Target effective electron mass search across crystals that contain sulfur

Goal: find which of 9 crystals that contain sulfur has an effective electron mass of 0.47 mₑ, within 0.02 mₑ. We calculate the effective electron mass one candidate at a time with LDA (VWN) in FLEUR. The structures come from an earlier relaxation with PBE+D3(BJ), a different method from the one used here.

Earlier calculations give the minimum direct gap for each candidate, listed in the table below.

| candidate | minimum direct gap (eV) |
|---|---|
| BiSbS3 (P2_1/m) | 0.371 |
| SiSeS (P3m1) | 1.338 |
| GaInS2 (R3m) | 0.701 |
| WMoS4 (P-6m2) | 1.551 |
| MoS2 (R3m) | 1.771 |
| HfPtSe2S2 (Pm) | 0.630 |
| ZrSnSe2S2 (P3m1) | 1.031 |
| PtSn2S6 (P-3m1) | 1.384 |
| Cd3Bi2S2Cl8 (C2/m) | 2.646 |

Earlier results for crystals that contain sulfur show that those with a larger minimum direct gap mostly have a larger effective electron mass. This guides the choice of candidates.

First candidate: GaInS2. Its effective electron mass comes out at 0.14 mₑ.

Since the value is too low, we try MoS2, which has a larger minimum direct gap (1.771 eV). Result: 0.60 mₑ.

A straight line through the last two results puts the target at a minimum direct gap of about 1.469 eV. Of the candidates left, WMoS4 comes nearest (1.551 eV) and gives 0.53 mₑ.

From the last two results, a straight line places the target at a minimum direct gap of about 1.362 eV. PtSn2S6, with 1.384 eV, lies closest and yields 0.40 mₑ.

The search ends with no match after four runs. Judging by the results and the guiding rule, the wanted minimum direct gap lies between 1.384 eV and 1.551 eV, but the untried candidates offer nothing there. The best result remains 0.53 mₑ for WMoS4.